Finding the strain along [111] under uniaxial stress that gives BeS (zinc blende) a chosen minimum direct gap

The aim is a minimum direct gap of 6.443 eV for BeS (zinc blende), within 0.020 eV, and the setting to vary is the strain along [111] under uniaxial stress. Each run is an HSE06 calculation in Quantum ESPRESSO. These values rest on structures that had already been relaxed, using PBEsol rather than the present method. Keep in mind that the only settings I am able to compute are 0, +0.8, +1.6 and +2.4 %.

Starting at +1.6 %, I find 6.623 eV. That is too high, and a single run does not tell me which way to go, so I try +2.4 % next. This gives 6.440 eV. This is close enough to the target of 6.443 eV, and the search ends after two runs. An interpolation between the runs puts the exact value of 6.443 eV at about +2.387 %.